We search 13 crystals of space group Pm that contain nitrogen for one with a density of 4.1 g/cm³, allowing 0.1 g/cm³ either way. Each candidate is calculated on its own, with PBE in VASP 6.6.1. Before we start, the table shows the known mean atomic mass of every candidate.

\begin{tabular}{lr}
\hline
candidate & mean atomic mass (u) \\
\hline
Hf3Ge3N8 & 61.82 \\
ZrSi3Ge2N8 & 30.91 \\
AlGa5Sb3N3 & 65.24 \\
Ga3In4BN8 & 49.46 \\
Hf2Si3GeN8 & 44.71 \\
Si5GeP2N6 & 25.65 \\
Al2InBN4 & 29.45 \\
Y4Sc2AlInN8 & 43.71 \\
Ta3B3N8 & 49.10 \\
Ta6AsCN4 & 102.39 \\
In3AsPN & 77.39 \\
Sc2AlGaN4 & 30.33 \\
ZrHfSi2Ge2N8 & 41.66 \\
\hline
\end{tabular}

Earlier results tell us something useful about crystals of space group Pm that contain nitrogen: when the mean atomic mass is higher, the density is mostly higher as well. This guides which candidate we pick.

We begin with Ta3B3N8, and the result is 7.2 g/cm³.

The value is above the target. We move to a lower mean atomic mass and pick Si5GeP2N6, with 25.65 u, which gives 3.1 g/cm³.

A linear estimate based on the last two results points to a mean atomic mass of about 31.37 u. We pick ZrSi3Ge2N8, whose mean atomic mass of 30.91 u is nearest among the remaining crystals, and get 4.1 g/cm³.

We have found our crystal, so the search is finished.